**Search among crystals of space group Cm for a target volume per atom**

This memo sets out a search among 11 crystals of space group Cm for a volume per atom of 13.36 Å³ within 0.80 Å³, calculating one candidate at a time with PBE+D3 in SIESTA. The following table gives the known mean atomic mass for every candidate.

```
candidate      mean atomic mass (u)
AlGa5Sb6                         92
Cd4Hg3Te6Se                     135
Ga4SbAsP2                        67
AlGa5N6                          38
AlGaInSb3                        96
Na4SiGeO6                        24
Al4SbAsP2                        46
In3Sb3Te4SeS4                    95
AlGa5P6                          47
AlGa5As6                         69
AlGaInN3                         42
```

The selection draws on earlier results for crystals of space group Cm, in which a higher mean atomic mass has mostly been accompanied by a larger volume per atom.

The first calculation, for In3Sb3Te4SeS4, yields 27.93 Å³. The value exceeds the target. We therefore moved to AlGa5N6, whose mean atomic mass is lower at 38 u, and obtained 11.50 Å³. Next comes Al4SbAsP2, chosen for its higher mean atomic mass of 46 u because the last result was too low, and it yields 23.57 Å³. The last two results, joined by a straight line, point to a mean atomic mass of about 39 u. AlGaInN3, with 42 u, is the closest remaining candidate and gives 12.60 Å³. This crystal fits the target, and the search stops here.